Goal: find the pressure that brings the transverse speed of sound of PtS (P4_2/mmc) to 1.743 km/s, give or take 0.010 km/s. Method: PBEsol, code: Quantum ESPRESSO 7.5. The setup allows runs at 0, 2.5, 5, 7.5 and 10 GPa and at nothing in between.

At 0 GPa the result is 1.809 km/s.

Because the first run already used an extreme setting and its value was too high, the search can only move in one direction. We tried 5 GPa next, which gives 1.680 km/s.

Drawing a straight line through the last two points puts the target near 2.6 GPa. So we go to 2.5 GPa, which gives 1.748 km/s.

This is close enough to the target of 1.743 km/s, and the search stops after three runs.

All runs from the steps above are gathered here in order of execution.

| pressure (GPa) | transverse speed of sound (km/s) |
|---|---|
| 0 | 1.809 |
| 5 | 1.680 |
| 2.5 | 1.748 |